At what share of Ca replaced by Zn does the volume per atom of Ca3BN3 (P4/mmm) reach 11.7 Å³, within 0.2 Å³? Calculations with MACE-MPA-0 in MACE answer this question. The settings open to calculation are 0, 33.3, 50, 83.3 and 100 %.

We begin at 50 %. The result is 13.1 Å³. The first result is too high. A second run at 33.3 % is needed to see the trend, and it gives 13.8 Å³.

A straight line through the last two runs reaches the target at about 83 %. The nearest available setting is 83.3 %, and it gives 11.6 Å³. The result falls within the tolerance around the target. The search is complete after three runs.

The following table gathers the runs just described. Their order is the order of execution.

\begin{tabular}{lr}
\hline
share replaced (\%) & volume per atom (Å³) \\
\hline
50 & 13.1 \\
33.3 & 13.8 \\
83.3 & 11.6 \\
\hline
\end{tabular}